The question is at which biaxial strain in the (10-10) plane the mean nearest-neighbour distance of Mg2Zn2SeS3 (P3m1) reaches 2.383 Å, within 0.001 Å. I answer it with PBEsol calculations in Quantum ESPRESSO 7.5. Runs are available only at 0, +0.8, +1.6 and +2.4 %.

A first calculation at +2.4 % yields 2.398 Å.

The value so far is too high. Since stretching a crystal usually moves its atoms apart, I moved to +0.8 %, which gave 2.383 Å.

That meets the target within tolerance. I ended the search after two runs.